Here we search for the strain along [0001] under uniaxial stress that gives SnSe2 (CdI2 type) a minimum direct gap of 0.859 eV, with a tolerance of 0.020 eV, by running LDA (VWN) calculations in FLEUR. Before these calculations, the crystal structures had been relaxed with a different method, r2SCAN+D3(BJ). Runs are available at -1, 0, +1 and +2 % and at no other settings.

We start at 0 % and get 0.911 eV. We are above the target, so we need a second point to see the trend. At +2 % we get 1.020 eV. The straight line through our last two points crosses the target near -1.0 %. Running at -1 %, the closest setting, gives 0.827 eV. This search does not succeed. The neighbouring settings -1 % and 0 % give results on either side of the target of 0.859 eV, but both are outside the tolerance. The closer result belongs to -1 %, at 0.827 eV. Joining the two results with a straight line, we would expect the target at about -0.6 %.